The search covers 12 crystals that contain gallium, of which one with a band gap of 0.736 eV, to within 0.060 eV, is required. Each candidate is calculated individually with PBE in Quantum ESPRESSO. The mean atomic mass of each candidate, already known, is listed in the following table.

```
candidate          mean atomic mass (u)
Sc3GaN4 (P-6m2)                      33
Mg3Ga2N4 (C2/c)                      30
Sc2GaInN4 (P2/m)                     41
AlGa2Fe9 (I4/mmm)                    56
Ga8SbAsP6 (Cm)                       59
Al6GaBAs8 (P-42m)                    53
Mn2Al2GaPb (P4mm)                    73
GaIn5N6 (Cm)                         61
Sc5Ga2N7 (C2/m)                      33
AlGaSe3 (R-3)                        67
ScTa2GaO8 (Imm2)                     50
GaTe (NiAs type)                     99
```

The choice is guided by a trend in earlier results for crystals that contain gallium: those with a higher mean atomic mass mostly show a smaller band gap.

1. The first calculation, for Sc3GaN4, gives a band gap of 1.239 eV.
2. Being too high, this value points to a crystal with a higher mean atomic mass. Sc2GaInN4, with 41 u, is calculated next and gives 1.604 eV.
3. The result for Sc2GaInN4 has moved away from the target, contrary to the rule of thumb, which indicates that the mean atomic mass is not the only factor involved. The search nonetheless continues. To lower the result, the search moves to a higher mean atomic mass, selecting GaIn5N6 (61 u). The value obtained is 0.000 eV.
4. A straight line through the preceding two results meets the target at a mean atomic mass of approximately 52 u. The candidate closest to this is Al6GaBAs8, with 53 u, and it yields 0.734 eV.

This crystal is therefore the one sought, and the search ends.